The aim is to find, among 11 crystals of three elements, a crystal whose band gap is 3.31 eV within 0.10 eV. Each candidate is calculated in turn with PBE+D3(BJ) in VASP. The crystal structures had been relaxed beforehand with a different method, PBEsol.

Below, each candidate is listed with its known mean atomic mass.

| candidate | mean atomic mass (u) |
|---|---|
| CuAuSn8 (C222) | 121.02 |
| SnSiO4 (Cmmm) | 35.13 |
| LiMgBi (half-Heusler) | 80.08 |
| In3BrO4 (P4/mmm) | 61.04 |
| Al3BN4 (P-43m) | 18.47 |
| Ge2SiN4 (Pm) | 32.77 |
| Hg2P3Cl (C2/c) | 88.26 |
| Cs3AgCl4 (Pm-3m) | 81.05 |
| Cd2As3I (C2/c) | 96.08 |
| Bi2SO2 (I4/mmm) | 96.40 |
| Ag4SO (P-43m) | 79.92 |

For crystals of three elements, earlier results link the mean atomic mass to the band gap. Those with a higher mean atomic mass mostly have a smaller band gap. The search makes use of this trend.

The first candidate is Cd2As3I, with a band gap of 0.81 eV. Too low a result calls for a lower mean atomic mass. The candidate Ge2SiN4, at 32.77 u, gives 2.90 eV. A straight line through the last two results puts the target at a mean atomic mass of about 20.35 u. Of the remaining candidates, Al3BN4 comes nearest, with 18.47 u. It gives 3.37 eV. The crystal therefore meets the target. No further candidates were examined.